To find which of 8 cadmium-doped crystals has a change in volume per atom of 3.622 % within 0.200 %, candidates are calculated one at a time with PBEsol in VASP. Earlier calculations give the distance to the site's neighbours of each candidate, as listed below.

```
candidate   crystal structure                                                                 defect  mean distance to neighbours (Å)
KLiTe                  P4/nmm    Cd-doped, +1.5% biaxial strain in the (001) plane, cell of 24 atoms                            3.005
K2Hg2BiSb               P-6m2                                             Cd-doped, cell of 24 atoms                            2.811
Li2Ta2PbO7             I4/mmm                                             Cd-doped, cell of 24 atoms                            2.200
Mg4ZnO5                  R-3m                                             Cd-doped, cell of 40 atoms                            2.238
Zr2CuAgSi4              P-4m2                                             Cd-doped, cell of 32 atoms                            2.627
Al3AsP2                  Imm2                                             Cd-doped, cell of 30 atoms                            2.549
LaYAl2O6                  R32                                             Cd-doped, cell of 40 atoms                            2.152
Al4SbAs3                   Cm  Cd-doped, +1.2% biaxial strain in the (10-10) plane, cell of 32 atoms                            2.618
```

Earlier results for cadmium-doped crystals show that those with a larger distance to the site's neighbours mostly have a smaller change in volume per atom. This guides the choice of the next candidate.

The calculation for Cd-doped LaYAl2O6, the first candidate, gives 4.357 %. Too high, so Cd-doped Mg4ZnO5 is tried next, with a larger distance to the site's neighbours of 2.238 Å. Its result is 2.305 %. A straight line through the last two results puts the target at a distance to the site's neighbours of about 2.183 Å. Among the crystals left, Cd-doped Li2Ta2PbO7 comes nearest, at 2.200 Å, and gives 3.909 %. The search ended without a match. Judging by the results so far and the rule that guided the search, the wanted crystal should have a distance to the site's neighbours between 2.200 Å and 2.238 Å, but none of the untried candidates falls in that range. The closest result was that of Cd-doped Li2Ta2PbO7, at 3.909 %.